Which of 8 crystals that contain indium has a maximum zone-centre phonon frequency without LO shift of 561.03 cm⁻¹, within a tolerance of 20.00 cm⁻¹? To answer this, the maximum zone-centre phonon frequency without LO shift of individual candidates is calculated in turn with PET-OMat-S in UPET.

Previous calculations have established the mean nearest-neighbour distance of each candidate. The table below presents these values.

```
candidate   structure  mean nearest-neighbour distance (Å)
InAuPdSn        F-43m                                2.992
Ga4InN5           R3m                                1.978
InAu3Pd          P3m1                                2.726
In7As3P4          R3m                                2.602
ZrIn8          I4/mmm                                3.206
InCo3AgBi       P-6m2                                2.608
In7AsP6          Imm2                                2.586
In7As2P3N2       Imm2                                2.453
```

As earlier results for crystals that contain indium show, those with a larger mean nearest-neighbour distance mostly have a lower maximum zone-centre phonon frequency without LO shift, and this relationship informs the order in which candidates are examined. The first candidate is InAuPdSn, with a maximum zone-centre phonon frequency without LO shift of 120.53 cm⁻¹. This value is too low, so a crystal with a smaller mean nearest-neighbour distance is considered next: In7As2P3N2, whose mean nearest-neighbour distance is 2.453 Å. It gives 397.51 cm⁻¹. To raise the result, a candidate with a smaller mean nearest-neighbour distance is selected, namely Ga4InN5 (1.978 Å). It yields 687.94 cm⁻¹. The search ends here without success. On the basis of the results so far and the rule that directed the search, the wanted crystal would have a mean nearest-neighbour distance between 1.978 Å and 2.453 Å. Among the candidates not yet tried, none lies in this interval. The closest value reached was Ga4InN5's, 687.94 cm⁻¹.